Here is a search problem. Which of these 9 point defects in crystals that contain hafnium has a maximum gap near the Fermi level of 1.428 eV to within 0.090 eV? We answer it with CP2K at the PBE level, one candidate after another.

Here is the distance to the site's neighbours of each candidate, taken from earlier calculations.

| candidate | crystal structure | defect | mean distance to neighbours (Å) |
|---|---|---|---|
| HfS2 | – | Br-doped, sheet, cell of 36 atoms | 2.854 |
| HfSn3S8 | R-3m | 6.25% Cl | 2.820 |
| HfTiSn2S8 | C2/m | Sb-doped, cell of 24 atoms | 2.627 |
| HfTeSe | – | 25% P, sheet | 2.556 |
| Li2HfMoO6 | R3 | W-doped, cell of 40 atoms | 1.931 |
| ZrHfSi2S2 | P4mm | Sn-doped, cell of 24 atoms | 2.870 |
| Hf2GeSnO8 | Immm | Ta-doped, cell of 36 atoms | 2.004 |
| HfSn3O8 | C2/m | 12.5% N | 2.139 |
| HfO2 | Pca2_1 | 12.5% Zr | 2.177 |

To choose the next candidate, we use a trend from earlier results for point defects in crystals that contain hafnium: where the distance to the site's neighbours is larger, the maximum gap near the Fermi level is mostly smaller.

The first candidate is W-doped Li2HfMoO6. Its maximum gap near the Fermi level comes out as 2.446 eV. Since the result exceeds the target, the next candidate has a larger distance to the site's neighbours. This is HfO2 with 12.5% Zr (2.177 Å), which gives 4.241 eV. So HfO2 with 12.5% Zr did not behave as the rule of thumb predicts. The distance to the site's neighbours does not tell the whole story, but we continue the search. Since the result exceeds the target, the next candidate has a larger distance to the site's neighbours. This is Br-doped HfS2 (2.854 Å), which gives 1.426 eV. This crystal fits the target, and the search is done.